## Finding the biaxial strain in the (0001) plane that gives BN (P-6m2) a chosen minimum direct gap

We want to find the biaxial strain in the (0001) plane at which BN (P-6m2) has a minimum direct gap of 5.18 eV, with a tolerance of 0.01 eV. To do this, we run r2SCAN+rVV10 calculations in VASP 6.6.1 at several settings. The calculations can only be run at the following settings: -1, 0, +1 and +2 %.

The first run, at +1 %, gives 5.00 eV. We are below the target. To learn which way to go, we need a second run, and at −1 % it gives 5.18 eV. This result meets the target within the tolerance, so we stopped the search at this point.